Among 13 crystals of space group Cm, we seek one with a formation energy of −1.40 eV/atom (within 0.08 eV/atom). Candidates are calculated singly, with vdW-DF-cx in SIESTA 5.4.2, until one meets this.

The table below gives the mean atomic mass of each candidate, which is known in advance.

| candidate | mean atomic mass (u) |
|---|---|
| Sc2Al3InN6 | 31 |
| BiSb3Te4Se2 | 124 |
| In8Sb3As5 | 104 |
| GeSnTe2 | 112 |
| Mg2ZnCdS4 | 44 |
| Mg2ZnCdSe4 | 68 |
| Ge2Pb2Se7S | 95 |
| Zr2Hf2CN3 | 74 |
| Mg2ZnCdTe4 | 92 |
| AlGaO3 | 29 |
| In6Bi2Sb3P | 125 |
| GaInSbN | 80 |
| ScB2N3 | 18 |

For crystals of space group Cm, previous results indicate that the formation energy is mostly higher where the mean atomic mass is higher. The search makes use of this when choosing the next crystal.

1. The search begins with Ge2Pb2Se7S, for which the calculation gives −0.24 eV/atom.
2. As the result lies above the target, the next choice is Mg2ZnCdS4, with a lower mean atomic mass of 44 u. It gives −1.15 eV/atom.
3. The result is above the target. We therefore move to a lower mean atomic mass and take Sc2Al3InN6 (31 u), which gives −1.45 eV/atom.

This crystal is therefore the one we were looking for, and no further candidates need checking.